# Finding the pressure that gives BaO (rock salt) a chosen density

At which pressure does the density of BaO (rock salt) reach 6.79 g/cm³, within 0.03 g/cm³? This section answers the question with rigid-ion Morse calculations in LAMMPS 22 Jul 2025. Calculations are available at 0, 2, 4 and 8 GPa and at no other settings.

The search begins with a run at 0 GPa, which gives 6.12 g/cm³.

We know that pressure raises the density. With the current value too low, this points to 4 GPa as the next setting, which gives 6.50 g/cm³.

If we draw a straight line through the last two results, it meets the target at roughly 7.1 GPa. We use the closest setting, 8 GPa, and obtain 6.81 g/cm³.

With this result close enough to 6.79 g/cm³, the search ends after three runs.